The aim is to find the pressure giving Sb4Te5Se (Cm) a lattice parameter a of 14.45 Å, accurate to 0.03 Å. Each run is a PBE+D3(BJ) calculation in VASP. The runs are restricted to 0, 2, 4 and 8 GPa. No other settings can be used.

The first run, at 0 GPa, gives 15.01 Å.

The current value is too high. It is known that pressure usually shortens the lattice parameters, so 4 GPa is the sensible next step. The run at 4 GPa gives 14.71 Å.

Drawing a straight line through the last two results puts the target at roughly 7.5 GPa. We therefore run at 8 GPa, the closest setting available, and get 14.46 Å.

The result lies within the tolerance, which ends the search after three runs.